To find the strain along [010] under uniaxial stress at which Mo2TeSe2S (Pm) has a mean nearest-neighbour distance of 2.5284 Å (within 0.0006 Å), calculations were run with rev-vdW-DF2 using Quantum ESPRESSO. Calculations exist at -3, -2, -1 and 0 %. Settings in between were not run.

Starting at 0 %, the calculation gives 2.5304 Å. At this point the value is too high. The search continues on the side given by the fact that stretching a crystal usually moves its atoms apart, which leads to −2 % and a result of 2.5242 Å.

A linear estimate from the last two runs gives about −0.6 %. The next run is therefore at −1 %, the nearest available setting, and the result is 2.5286 Å. That lies close enough to the target of 2.5284 Å, so no further runs are needed.

The following table gives each of these runs in turn, in the same order as they were carried out.

```
strain (%),mean nearest-neighbour distance (Å)
0,2.5304
-2,2.5242
-1,2.5286
```